# Crystals of two elements: identification of a crystal with a target bulk modulus

Among 11 crystals of two elements, one with a bulk modulus of 28.05 GPa (tolerance 3.00 GPa) is sought. Each candidate is calculated in turn at the rVV10 level in the unnamed code.

Values of volume per atom for each candidate, from earlier calculations, are listed below.

| candidate | volume per atom (Å³) |
|---|---|
| CdI2 (P6_3mc) | 36.545 |
| CS2 (Pa-3) | 25.584 |
| ThS (rock salt) | 24.041 |
| MoSe3 (Cmcm) | 25.433 |
| LiAu (CsCl type) | 15.627 |
| AuO2 (Cmcm) | 13.723 |
| PtS2 (CdI2 type) | 19.090 |
| HgS (P3_221) | 25.067 |
| Sn2Te (P2_1/m) | 37.888 |
| Ge2Te (P2_1/m) | 29.214 |
| MoSe2 (Pa-3) | 21.450 |

Earlier results for crystals of two elements show that those with a larger volume per atom mostly have a lower bulk modulus. This guides the choice of candidates.

For ThS, the first candidate, the calculated bulk modulus is 114.48 GPa.

Too high. Moving to a larger volume per atom, the next run is Sn2Te (volume per atom 37.888 Å³), with a result of 29.07 GPa.

This meets the target of 28.05 GPa, so the search ends with this crystal after two runs.